## Tuning the lattice parameter a of GaCuSe2 (I-42d) by share of Se replaced by S

Problem: for GaCuSe2 (I-42d), which share of Se replaced by S brings the lattice parameter a to 5.424 Å within 0.010 Å? Each trial is a PBEsol calculation in the unnamed plane-wave code. The available settings are limited to 0, 25, 50, 75 and 100 %.

Run 1, at 75 %, gives 5.350 Å. Too low. A single run does not tell the direction, so we try 100 % as well and get 5.280 Å.

Drawing a straight line through the last two points puts the target near 49 %. We run the nearest setting, 50 %, and get 5.424 Å. Close enough to 5.424 Å, within the tolerance. Done.